Which share of Al replaced by Ga brings the band gap of LiAlO2 (P3m1) to 1.019 eV, give or take 0.060 eV? The calculations below, done with PBE in VASP 6.6.1, settle it. Runs were only possible at 0, 33.3, 66.7 and 100 %, so the answer is limited to those points.

The first run, at 33.3 %, gives 1.367 eV. That is too high, and one run doesn't show which way to go, so the second run is at 66.7 %. It gives 1.025 eV. Close enough: the result is within tolerance, and two runs were needed in total.